## Setting the strain normal to the plane of NiPtSi (half-Heusler) through the biaxial strain in the (110) plane

Runs with PBEsol in Quantum ESPRESSO are to find the biaxial strain in the (110) plane at which the strain normal to the plane of NiPtSi (half-Heusler) is 2.115 %, within 0.400 %. Choice of setting is restricted to -3, -1.5, +1.5 and +3 %.

Start at +3 %, giving -4.058 %. So far the value is too low. It is known that a crystal that is stretched in a plane usually gets thinner across it, so the next run uses -1.5 % and gives 1.850 %. This lies within tolerance. No further runs are needed.